Task: find which of 11 crystals that contain aluminium has a longitudinal speed of sound of 6.5 km/s within 0.1 km/s, calculating the longitudinal speed of sound with PBEsol in VASP for one candidate at a time.

Already available for all candidates is the mean atomic mass:

| candidate | structure | mean atomic mass (u) |
|---|---|---|
| ScAlIn2N4 | P2/m | 44.70 |
| TiAl2Rh | P4/mmm | 51.19 |
| SrAl2Te4 | I422 | 93.14 |
| TaAlRu2 | Heusler | 102.52 |
| BaSrNbAlO6 | F-43m | 44.08 |
| ScAlInN3 | P3m1 | 38.13 |
| Al3Ni2Ru | P4/mmm | 49.90 |
| AlGa2PN2 | I-4m2 | 37.57 |
| Al2GaAsP2 | I-4m2 | 43.43 |
| VAl3 | I4/mmm | 32.97 |
| VAlFe2 | Heusler | 47.40 |

Earlier results for crystals that contain aluminium show that those with a higher mean atomic mass mostly have a lower longitudinal speed of sound. This guides the choice.

1. First: Al3Ni2Ru, giving 6.9 km/s.
2. To come down, the search turns to a higher mean atomic mass: TiAl2Rh (mean atomic mass 51.19 u) yields 6.5 km/s.

This matches 6.5 km/s within the tolerance, so this crystal is the one looked for.